# Which of the crystals that contain antimony has the required band gap

Using PBE0 in VASP, we calculate the band gap of 10 crystals that contain antimony one by one until we find a value within 0.050 eV of 1.531 eV. The structures used here were first relaxed with PBEsol. The tabulated values were then calculated on those fixed structures. Each candidate's mean atomic mass is known beforehand and appears in the table below.

```
candidate,mean atomic mass (u)
AlGa3Sb3As (R3m),84.54
Sr2CaSbN (P4/mmm),70.22
AlGaIn2Sb4 (Pmm2),101.67
LuPtSb (half-Heusler),163.94
BaNaCeSbO6 (F-43m),51.82
In6SbAs4P (Cm),95.11
Al6Sb2As3P (C2),55.10
Al5SbAsP3 (Pm),42.45
TaSbO4 (Cmmm),61.12
Al3Ga2SbAs4 (R3m),64.18
```

We rely on a trend seen earlier for crystals that contain antimony: where the mean atomic mass is higher, the band gap is mostly smaller. This helps decide which candidate comes next.

1. Starting with LuPtSb, we obtain 1.300 eV.
2. That is below the target, so the next candidate should have a lower mean atomic mass: In6SbAs4P, whose mean atomic mass is 95.11 u. It gives 1.169 eV.
3. In6SbAs4P went the wrong way, contrary to the rule of thumb. Clearly the mean atomic mass does not decide everything here, and we carry on. Since the value is too low, the next choice is AlGa3Sb3As, whose mean atomic mass of 84.54 u is lower. It yields 1.453 eV.
4. According to a straight line through the two most recent results, the target corresponds to a mean atomic mass of about 81.64 u. The candidate closest to this value is Sr2CaSbN, with 70.22 u, and it produces 1.500 eV.

This is close enough to the target, and the search among the candidates ends here after four runs.